For AsF5 (I4/m), we look for the pressure that brings the volume per atom to 13.16 Å³, within 0.07 Å³. Each setting is calculated with PBE+D3(BJ), using VASP 6.6.1. The calculations are limited to 0, 0.5, 1, 1.5 and 2 GPa, and no other settings are possible.

Starting at 0 GPa, the value comes out as 13.71 Å³. The value so far is too high. Since pressure lowers the volume per atom, the next setting should lie on the side that corrects this, so the next run uses 1 GPa. It gives 12.81 Å³. Drawing a straight line through the last two points puts the target near 0.61 GPa. We run at 0.5 GPa, the closest setting, and get 13.19 Å³. That is close enough to the target 13.16 Å³, and the search ends after three runs.

All runs from this search are collected below in the order they were carried out.

```
pressure (GPa)  volume per atom (Å³)
0                              13.71
1                              12.81
0.5                            13.19
```